**On the dependence of the band gap of AgCNO (P2_1/m) on pressure**

Calculations with G0W0@PBE, run in VASP, are used to locate the pressure at which the band gap of AgCNO (P2_1/m) comes to 4.864 eV, with a tolerance of 0.005 eV. Geometries were taken from an earlier relaxation with r2SCAN+D3(BJ). Calculations are available at 0, 1.5, 3 and 4.5 GPa and at no other settings.

The search opens with a run at 0 GPa, which gives 4.881 eV.

Too high a value from the first run, made at the end of the available range, leaves only one direction open. The next run therefore uses 1.5 GPa and gives 4.862 eV.

With this result inside the tolerance, the search stops here, having taken two runs.

Exactly 4.864 eV would, by interpolation, correspond to roughly 1.34 GPa.